On the choice of biaxial strain in the plane normal to [001] for a specified shortest interatomic distance in BN (wurtzite)

This section determines, by calculation with LDA in the unnamed code, the biaxial strain in the plane normal to [001] that gives BN (wurtzite) a shortest interatomic distance of 1.525 Å to within 0.002 Å. At settings other than -3, -2.4, -1.8, -1.2, -0.6 and 0 %, no runs could be done.

At 0 %, the first calculation yields 1.548 Å. It is known that stretching a crystal usually moves its atoms apart. With the current value too high, the search therefore moves to −0.6 %, where the result is 1.541 Å. A straight line fitted through the two latest points meets the target near −1.97 %. The closest setting available, −1.8 %, yields 1.525 Å. With this value the tolerance is met, and the search is complete.

For reference, the complete sequence of runs is given below.

```
strain (%)	shortest distance (Å)
0	1.548
-0.6	1.541
-1.8	1.525
```